# Hunting for a particular density among crystals that contain selenium

Calculations with r2SCAN+D3(BJ)-ATM in the unnamed code, made one candidate at a time, are used to find which of 11 crystals that contain selenium reaches a density of 5.0 g/cm³, within 0.2 g/cm³.

Each candidate comes with a known mean atomic mass, listed here:

```
candidate	structure	mean atomic mass (u)
Ga4TeSe2S	Cm	74.6
In3BiTe5Se	Cm	127.0
WSeS	P6_3mc	98.3
SrAlGaSe4	P4/nbm	71.5
GaSbTeSe2	R3m	95.4
ZnCdTeSe	Pmm2	96.1
Al2GaInTeSe3	Cm	75.4
HgSe	P3_221	139.8
GaSe	P6_3mc	74.3
LiGaSe2	I-42d	58.7
Ga4TeSeS2	P3m1	68.7
```

The choice is guided by what earlier results show for crystals that contain selenium: those with a higher mean atomic mass mostly also have a higher density.

The first candidate is Ga4TeSeS2, with a density of 4.6 g/cm³. That is too low, so the next candidate should have a higher mean atomic mass: Ga4TeSe2S, with 74.6 u. It gives 4.9 g/cm³. That settles it: this is the crystal that meets the target of 5.0 g/cm³.